# Candidates for a given minimum direct gap among crystals that contain copper

Among 8 crystals that contain copper, a crystal with a minimum direct gap of 2.02 eV, within 0.08 eV, is sought. Candidates are calculated one after the other with PBE0 in PySCF 2.15.1. Relaxation of the crystal structures was carried out earlier with PBE. The mean atomic mass of each candidate is already known and is listed below.

| candidate | mean atomic mass (u) |
|---|---|
| CuAgHgI4 (P222) | 125.66 |
| ScGaCu2O4 (P-3m1) | 38.22 |
| CuAg2TeS3I (Cm) | 78.75 |
| AlGaCu2O4 (P-3m1) | 35.97 |
| CuCl (wurtzite) | 49.50 |
| Li2CuTeS3I (Cm) | 53.51 |
| CuAu2TeS3I (Cm) | 101.02 |
| CuI (wurtzite) | 95.22 |

The selection is guided by a trend seen in earlier results for crystals that contain copper: where the mean atomic mass is higher, the minimum direct gap is mostly smaller.

1. A first calculation was made for AlGaCu2O4, giving 4.60 eV.
2. Since the result was too high, CuAgHgI4 was chosen next for its higher mean atomic mass of 125.66 u. A value of 1.68 eV was obtained.
3. To bring the result up, a candidate with a lower mean atomic mass is needed. The next calculation is for CuI, with a mean atomic mass of 95.22 u, and gives 2.72 eV.
4. That is too high, so the next candidate should have a higher mean atomic mass: CuAu2TeS3I, with a mean atomic mass of 101.02 u. It gives 1.91 eV.

The search has been concluded without a match. On the basis of the results obtained so far and the rule used to guide the search, the wanted crystal is expected to have a mean atomic mass between 95.22 u and 101.02 u, but none of the untried candidates falls in that range. The closest result, 1.91 eV, was obtained for CuAu2TeS3I.